At which share of Cd replaced by Hg does MgZnCd2S4 (P3m1) reach a band gap of 2.15 eV, within 0.05 eV? We answer this with HSE06@PBE calculations in GPAW. Geometries were relaxed with PBEsol before the runs reported here. Only the settings 0, 33.3, 50, 83.3 and 100 % are available for runs.

At 33.3 %, the first result is 2.34 eV.

Too high so far. To find the right direction, a second run at 0 % is made, giving 2.70 eV.

Linearly, the last two runs point to about 51 %. Running at 50 %, the nearest available, yields 2.13 eV.

The target of 2.15 eV is thus met within the tolerance after three runs.